## A crystal with a prescribed formation energy from among crystals of three elements

The question here is which of 9 crystals of three elements has a formation energy of -0.651 eV/atom, to within 0.060 eV/atom. I calculated the formation energy of the candidates one after another with HSE06, using the unnamed code. For all candidates the mean atomic mass is available beforehand. I list it in the following table.

| candidate | mean atomic mass (u) |
|---|---|
| InCuTe2 (I-42d) | 108 |
| Sn2TeS3 (R-3m) | 77 |
| TiTaAl4 (Amm2) | 56 |
| ZrCo2Si2 (I4/mmm) | 53 |
| FeCo2Ge (Heusler) | 62 |
| W2SO5 (P4mm) | 60 |
| SrNb6O16 (Amm2) | 39 |
| MgSc3O (Pm-3m) | 35 |
| TaCrN (P4/nmm) | 82 |

The choice of candidates was guided by earlier results for crystals of three elements, in which a higher mean atomic mass was mostly accompanied by a higher formation energy. I started the search with FeCo2Ge, whose formation energy came out as -0.366 eV/atom. With the result too high, I selected ZrCo2Si2, which has a lower mean atomic mass of 53 u. It yielded -0.678 eV/atom. With this result inside the tolerance, I identified this crystal as the one sought.